Among 10 crystals of space group P-62m, we want one whose minimum direct gap is 2.24 eV, within 0.09 eV. The minimum direct gap comes from PBE calculations in GPAW 26.7.0, one crystal at a time. Here is the mean nearest-neighbour distance for each candidate, taken from earlier calculations.

```
candidate   mean nearest-neighbour distance (Å)
K5AgSe3                                    3.01
Ba2NaLiSb2                                 3.29
NaO                                        1.96
Lu3CuTe2S3                                 2.48
LiO                                        1.79
KO                                         2.10
Ba2NaLiBi2                                 3.35
BaCl2                                      3.18
Ba2NaLiP2                                  3.04
BaLiBi                                     3.34
```

This rule holds for crystals of space group P-62m in earlier results: if the mean nearest-neighbour distance is larger, the minimum direct gap is mostly smaller. It guides the search.

The search begins with Lu3CuTe2S3, which gives 1.55 eV. The value is below the target. So the next crystal should have a smaller mean nearest-neighbour distance. NaO has 1.96 Å, and it gives 2.26 eV. So this crystal is the one we wanted. We stop.